Among 13 crystals of three elements, one is to be found whose minimum direct gap equals 3.221 eV within a tolerance of 0.100 eV. The candidates are calculated one after another, with HSE06 in the unnamed code. The geometries were taken from an earlier relaxation carried out with r2SCAN+rVV10.

For all candidates, the mean atomic mass is known in advance. The values are as follows.

| candidate | structure | mean atomic mass (u) |
|---|---|---|
| AlSnTe3 | P-31m | 106 |
| TiPtS4 | C2/m | 62 |
| Sc2Te2Se | R-3m | 85 |
| ZrPtS4 | C2/m | 69 |
| HfSnS4 | P2/m | 71 |
| Ga2BrN | P-6m2 | 58 |
| PtSnS4 | C2/m | 74 |
| Ag2WSe4 | I-42m | 102 |
| PdN2O6 | P2_1/c | 26 |
| HCCl2 | P2_1/c | 21 |
| As2Te2Se | R-3m | 97 |
| ZnPb2H6 | P2_1/c | 54 |
| GeBi2Te4 | R-3m | 143 |

For crystals of three elements, earlier results indicate that the minimum direct gap is mostly smaller where the mean atomic mass is higher. This trend is used in choosing the next candidate.

The search is begun with Ag2WSe4, for which 2.011 eV is obtained.

The value lies below the target. A candidate with a lower mean atomic mass is therefore needed, and PtSnS4, with 74 u, is calculated, giving 2.226 eV.

This is too low, so a crystal with a lower mean atomic mass is taken next: ZnPb2H6, whose mean atomic mass is 54 u. It gives 2.255 eV.

Since the result falls short of the target, the next candidate should have a lower mean atomic mass. PdN2O6 is chosen (26 u), and 3.550 eV is obtained.

On the basis of the results obtained and the rule used to guide the search, the required crystal is expected to have a mean atomic mass between 26 u and 54 u. None of the candidates not yet calculated falls within this interval. The closest value found is that of PdN2O6, 3.550 eV, and the search is therefore ended after four runs.